## Which strain along [001] under uniaxial stress puts the volume per atom of GeO2 (rutile) where I want it

Using PBEsol in SIESTA 5.4.2, I vary the strain along [001] under uniaxial stress until the volume per atom of GeO2 (rutile) is 9.640 Å³ to within 0.005 Å³. Runs are possible at -3.6, -2.4, -1.2 and 0 % and at no other setting.

At 0 % the result is 9.672 Å³. So far the result is too high. I know that stretching a crystal usually gives it more volume, so the next setting to try was -2.4 %. It gave 9.606 Å³. The linear estimate from the last two runs is about -1.2 %. I used -1.2 %, the closest setting, and got 9.639 Å³. Good enough: the result is within tolerance, and I made three runs in total.